Work function across films with (111) faces

Goal: find, among 8 films with (111) faces, a crystal whose work function is 3.41 eV within 0.04 eV. Calculations use r2SCAN in the unnamed plane-wave code, one candidate at a time. Mean nearest-neighbour distances for each candidate, from earlier calculations:

| candidate | crystal structure | film | mean nearest-neighbour distance (Å) |
|---|---|---|---|
| Th3Na(111) | Cu3Au type | 11.4 Å | 3.414 |
| Sn(111) | fcc | 5.6 Å | 3.204 |
| HfRh3(111) | Cu3Au type | 6.7 Å | 2.708 |
| Ac3La(111) | Cu3Au type | 15.7 Å | 3.803 |
| CeAl3(111) | Cu3Au type | 9.9 Å | 2.880 |
| YSn3(111) | Cu3Au type | 13.4 Å | 3.141 |
| Nb2Mo9(111) | – | 10 Å, Nb at the surface | 2.641 |
| In3Sn(111) | – | 9 Å, Sn at the surface | 3.054 |

Among films with (111) faces, a larger mean nearest-neighbour distance has mostly gone with a smaller work function in earlier results, so the choice is made with that in mind.

In3Sn(111) is calculated first and gives 4.31 eV.

Above target, so the next pick is Ac3La(111), whose mean nearest-neighbour distance, 3.803 Å, is larger. Result: 3.01 eV.

Below target, so the next pick is Sn(111), whose mean nearest-neighbour distance, 3.204 Å, is smaller. Result: 4.15 eV.

The result lies above the target, so the search moves to a larger mean nearest-neighbour distance. Th3Na(111), at 3.414 Å, gives 3.39 eV.

This is the crystal we were looking for, so the search stops here.